Which of 12 crystals of space group I4_1/amd reaches a formation energy of -0.48 eV/atom, within 0.10 eV/atom? Each candidate is calculated in turn with PBEsol in GPAW.

The volume per atom of each candidate, known from earlier calculations, is listed below.

```
candidate	volume per atom (Å³)
Si2Sn	24.40
CaTi2S4	18.86
Sn2P	22.79
LuPO4	11.50
NaBiS2	22.92
Hg2Ge	22.68
CaGa2	22.36
YAsO4	13.07
CsReO4	21.16
ScInN2	11.85
CaSi2	20.13
Li2AgSn2	20.52
```

Earlier results for crystals of space group I4_1/amd show that those with a larger volume per atom mostly have a higher formation energy. The choice of candidate follows this rule. The calculation for Li2AgSn2, taken first, yields -0.35 eV/atom. Since the result lies above the target, the next candidate should have a smaller volume per atom. The choice is CaSi2 (20.13 Å³), giving -0.42 eV/atom. This crystal matches the target, and the search ends here.